Finding a crystal with a given bulk modulus among crystals that contain titanium

I search 9 crystals that contain titanium for a bulk modulus of 222.15 GPa, within 5.00 GPa, calculating each candidate in turn with PET-OMAD-S in UPET 0.3.1. For each candidate, the formation energy from earlier calculations is:

| candidate | formation energy (eV/atom) |
|---|---|
| Ti3Ta2 (P3m1) | 0.10 |
| ZrHf3TiN5 (Imm2) | -1.94 |
| HfTi3C4 (Pm-3m) | -0.89 |
| Zr2Ti2SiGe (C2/m) | -0.74 |
| Zr2TiNbSi4 (Pm) | -0.89 |
| TiNbMo2 (Heusler) | -0.08 |
| TiCu2HgTe4 (I-42m) | -0.18 |
| Zr2TiN3 (P2/m) | -1.92 |
| TiTaVAl5 (P4/mmm) | -0.29 |

The choice follows what earlier results show for crystals that contain titanium, namely that the bulk modulus tends to fall as the formation energy rises.

1. My first run is for TiTaVAl5, and the result is 121.31 GPa.
2. Since this falls short, the next candidate should have a lower formation energy. I choose Zr2TiN3, at -1.92 eV/atom, and get 245.25 GPa.
3. That is too high, so I take a crystal with a higher formation energy next: HfTi3C4, whose formation energy is -0.89 eV/atom. It gives 219.55 GPa.

The result lies within the tolerance, so this crystal is the one sought.